For Ga2AsP (P2_1/m), the share of Ga replaced by Al is sought that brings the volume per atom to 21.92 Å³, within 0.04 Å³, using r2SCAN+D4 calculations in the unnamed plane-wave code. No setting other than 0, 25, 62.5, 75 and 100 % can be run.

The first run, at 25 %, gives 21.60 Å³. Below the target, and with one run the way to go is unclear. The run at 0 % gives 21.42 Å³. By a linear estimate the target lies at about 69 %. The run at 75 %, the nearest setting, gives 22.01 Å³. The linear estimate from the last two runs is about 64 %. The closest setting available is 62.5 %, which gives 21.90 Å³. This matches the target within the tolerance. The search ends here, after four runs.

All runs described above are listed below in the order they were made.

```
share replaced (%),volume per atom (Å³)
25,21.60
0,21.42
75,22.01
62.5,21.90
```